A crystal with a wanted band gap among crystals that contain tellurium

Problem: which of 14 crystals that contain tellurium has a band gap of 0.44 eV, within 0.06 eV? The band gap is calculated for one candidate at a time with WC in FLEUR. Structural relaxation was not part of these runs: it had been done before with PBEsol. The mean atomic mass of each candidate is already known and listed below.

```
candidate   structure  mean atomic mass (u)
YBiTeSe           R3m                   126
Sn3Te2Se       I4/mmm                   115
MgZnTeSe         Pmm2                    74
KNaHgTe2        P-4m2                   104
ZnTe             Cmcm                    96
AlCd2AgTe4      I-42m                   109
Ge2TeS             Pm                    76
MgZnCd2Te4      P-4m2                   103
Sr2TeS           R-3m                    84
ZnBeTeSe          R3m                    70
Hg3Te2S         P-3m1                   148
Mg4TeSeS2        P3m1                    46
Eu2TeSe        P4/mmm                   128
Cd6TeSe3S2       P31m                    92
```

Since earlier results for crystals that contain tellurium show that a higher mean atomic mass mostly comes with a smaller band gap, the mean atomic mass serves as a guide. Starting with KNaHgTe2, the calculation gives a band gap of 0.00 eV. Too low, then. Next is Sr2TeS, whose mean atomic mass of 84 u is lower, and it yields 1.48 eV. By a straight line through the two latest results, the target lies near a mean atomic mass of 98 u. Trying ZnTe (Cmcm) (96 u) gives 0.00 eV. A straight line through the last two results puts the target at a mean atomic mass of about 92 u. Of the remaining candidates, Cd6TeSe3S2 (92 u) comes nearest and gives 0.69 eV. Here the search ends without a result. By the rule that guided it and the outcome of the four runs, the wanted mean atomic mass lies between 92 u and 96 u. Since none of the untried candidates falls in that interval, there is nothing left to compute. The closest value obtained was 0.69 eV, for Cd6TeSe3S2.